Here we ask which of 12 crystals of three elements comes within 10.00 K of a Debye temperature of 546.27 K. Calculations with PET-OMAD-S in UPET 0.3.1 are run for one candidate after another.

Earlier calculations give us a starting point: the volume per atom of each candidate, shown in the table below.

```
candidate     structure  volume per atom (Å³)
Ga7AsN6             R3m                12.618
Al6Cu2Ag           P2/m                16.916
ZnHgSe2          Pmn2_1                25.313
ZrHfN2             Pmmn                11.537
SrHCl          P6_3/mmc                19.187
Sr3PbTe4          Pm-3m                35.418
CaAgGe            P-62m                20.686
CdHgS2           P6_3mc                25.019
NaGaSi           P4/nmm                20.716
HfInAu     half-Heusler                21.724
ZnGa2Te4            I-4                29.530
HfWO5            Pmc2_1                16.869
```

When choosing among crystals of three elements, it helps that a larger volume per atom has mostly gone with a lower Debye temperature in earlier results for such crystals. We let this guide the search. We begin with Al6Cu2Ag, which gives 376.55 K. That is too low, so next we take a crystal with a smaller volume per atom: ZrHfN2, whose volume per atom is 11.537 Å³. It gives 546.65 K. With that, this crystal meets the target of 546.27 K, and no further candidates need checking.